Which of 11 crystals of space group Immm has a band gap of 2.046 eV, within 0.100 eV, is settled here by calculating the candidates one after another with r2SCAN+rVV10 in the unnamed plane-wave code. Listed below is the mean atomic mass of each candidate, which is already known.

```
candidate,mean atomic mass (u)
Ga8Pb3,107.2
Ca3Ga8,61.6
CoIr2Si6,68.0
Si3GeSn4O16,37.0
Ir3WO8,74.0
SnSiO4,35.1
BaSrCu6O8,45.9
Mg3BeC8,14.8
GeSnO4,42.6
HfTiGe2O8,41.6
Ir3SnO8,68.6
```

As earlier results for crystals of space group Immm show, those with a higher mean atomic mass tend to have a smaller band gap, which serves as a guide in choosing candidates.

A first calculation for Ga8Pb3 yields 0.000 eV. To bring the value up, the next candidate is CoIr2Si6, whose mean atomic mass is lower at 68.0 u. The result is 0.000 eV. Too low a result points to a lower mean atomic mass, and Si3GeSn4O16, at 37.0 u, is calculated next, yielding 2.702 eV. Linear estimation from the last two results gives a mean atomic mass of about 44.5 u. Of the remaining crystals, BaSrCu6O8, at 45.9 u, lies nearest, and it yields 0.466 eV. From a straight line through the last two points, a mean atomic mass of about 39.6 u should meet the target. The nearest candidate left is HfTiGe2O8, at 41.6 u, giving 2.018 eV. Here the tolerance is met, and this crystal is the one that was looked for.